Which of 12 oxygen vacancies has a defect formation energy of 5.137 eV, within 0.200 eV? To answer this, r2SCAN calculations are run in VASP on one candidate after another.

Earlier calculations give the outward shift of the neighbours for each candidate, as shown in the following table.

\begin{tabular}{lrrr}
\hline
candidate & crystal structure & defect & mean outward shift of neighbours (Å) \\
\hline
LaYO3 & P3m1 & O vacancy (3-fold site), cell of 29 atoms & 0.07 \\
SiCO4 & P2\_1 & O vacancy (site 3 of 4), cell of 23 atoms & -0.22 \\
Sc4S3O3 & R32 & O vacancy, cell of 29 atoms & 0.18 \\
Zr3HfO8 & Pmm2 & O vacancy (site 6 of 6), cell of 23 atoms & -0.07 \\
HfSn3O8 & Pmmm & O vacancy (site 2 of 4), cell of 23 atoms & -0.06 \\
LuScTa2O8 & P2 & O vacancy (next to 1 Lu, 1 Sc and 1 Ta), cell of 23 atoms & -0.03 \\
La2LuY3O9 & P3m1 & O vacancy (site 8 of 9), cell of 44 atoms & 0.01 \\
CaTeO4 & I4\_1/a & O vacancy, cell of 23 atoms & -0.20 \\
NbRuO4 & Cmmm & O vacancy (next to 1 Nb and 2 Ru), cell of 23 atoms & -0.39 \\
LaP3O9 & C222\_1 & O vacancy (site 1 of 5), cell of 25 atoms & -0.33 \\
TiO2 & P6\_3/mmc & O vacancy (site 1 of 2), cell of 35 atoms & -0.17 \\
MgZnO2 & Cm & O vacancy (site 1 of 6), cell of 35 atoms & -0.05 \\
\hline
\end{tabular}

For oxygen vacancies, it is known from earlier results that the outward shift of the neighbours and the defect formation energy mostly rise together: those with a larger outward shift of the neighbours tend to have a higher defect formation energy. This served as a guide in choosing. The first calculation is made for the O vacancy in LaYO3 and gives 6.844 eV. This is too high, so a crystal with a smaller outward shift of the neighbours is tried next: the O vacancy in Zr3HfO8, whose outward shift of the neighbours is −0.07 Å. It gives 6.320 eV. By a linear estimate from the last two runs, the target lies at an outward shift of the neighbours of about −0.39 Å. The calculation for the nearest remaining candidate, the O vacancy in NbRuO4 with −0.39 Å, gives 4.293 eV. A linear estimate from the two most recent results places the target near an outward shift of the neighbours of −0.26 Å. Among the crystals left, the O vacancy in SiCO4, with −0.22 Å, is closest and yields 5.241 eV. With this result the search is complete: this crystal is the one that was looked for, and it took four runs to find it.